There are 13 crystals that contain lead to choose from, and the target is a volume per atom of 29.0 Å³, within 0.7 Å³. Each candidate gets its own PBEsol calculation in SIESTA 5.4.2.

Already on hand for all candidates is the mean atomic mass, given below.

<table>
<tr><th>candidate</th><th>mean atomic mass (u)</th></tr>
<tr><td>ZrTaPb2O6 (P4/mmm)</td><td>78.26</td></tr>
<tr><td>PbSe (rock salt)</td><td>143.09</td></tr>
<tr><td>Hg3PbTe3Se (P4/mmm)</td><td>158.84</td></tr>
<tr><td>SrPb2 (CdI2 type)</td><td>167.34</td></tr>
<tr><td>Si3Sn2Pb3 (Cm)</td><td>117.91</td></tr>
<tr><td>Mg4PbBi2P2 (P4/mmm)</td><td>87.15</td></tr>
<tr><td>BaZr2PbO6 (Pmm2)</td><td>62.30</td></tr>
<tr><td>Ca2SnPbO6 (P4/mmm)</td><td>50.21</td></tr>
<tr><td>SrPbP (P-6m2)</td><td>108.60</td></tr>
<tr><td>ZnHg2PbS4 (R3m)</td><td>100.25</td></tr>
<tr><td>CaHf2PbO6 (P4/mmm)</td><td>70.03</td></tr>
<tr><td>SrHf2PbO6 (Fm-3m)</td><td>74.78</td></tr>
<tr><td>Ca2ZrPbO6 (P4/mmm)</td><td>47.46</td></tr>
</table>

Among crystals that contain lead, a higher mean atomic mass has mostly gone together with a larger volume per atom in earlier results, and that pattern guides the search.

Starting with Mg4PbBi2P2, the calculation gives 27.6 Å³.

To bring the value up, a crystal with a higher mean atomic mass is chosen: ZnHg2PbS4, at 100.25 u. It gives 26.1 Å³.

Against expectation, ZnHg2PbS4 lands further from the target. Clearly mean atomic mass alone does not decide the outcome, and the search continues. Since the value is below the target, Si3Sn2Pb3 follows, its mean atomic mass of 117.91 u being higher. It returns 31.2 Å³.

Going by a straight line through the last two results, the target should sit at a mean atomic mass of about 110.29 u. Next comes SrPbP (108.60 u), giving 28.6 Å³.

That matches the target of 29.0 Å³, so this crystal is the one sought.